Finding the share of Li replaced by Na that gives LiH (rock salt) its target Debye temperature

This memo tracks a search: for LiH (rock salt), what share of Li replaced by Na brings the Debye temperature to 1026.87 K within 60.00 K? Each run uses PBE in Quantum ESPRESSO. The choice is restricted to the settings we can actually run, which are 0, 25, 75 and 100 %.

The first run, at 75 %, gives 575.17 K. That is too low, and one run does not show which way to move, so the second run goes at 25 %. It gives 854.19 K. Right direction, not enough distance. The next run is further on, at 0 %, and gives 1167.62 K. Neither 0 % nor 25 % gets within the tolerance, although the target of 1026.87 K lies between their results. The closer of the two is 0 % (1167.62 K). Drawing a straight line between them, the target would be reached at roughly 11 %.